Longitudinal speed of sound of GeO2 (rutile) as a function of biaxial strain in the (001) plane

We determine, with PBEsol in Quantum ESPRESSO 7.5, the biaxial strain in the (001) plane at which GeO2 (rutile) attains a longitudinal speed of sound of 7.920 km/s to within 0.020 km/s. The accessible settings are restricted to 0, +0.5, +1 and +1.5 %.

At +0.5 %, the result is 8.011 km/s. Too high, but the trend is not yet known. A second run at +1 % yields 7.906 km/s.

This satisfies the tolerance, and the search is complete after two runs. Interpolated, the setting for exactly 7.920 km/s is about +0.933 %.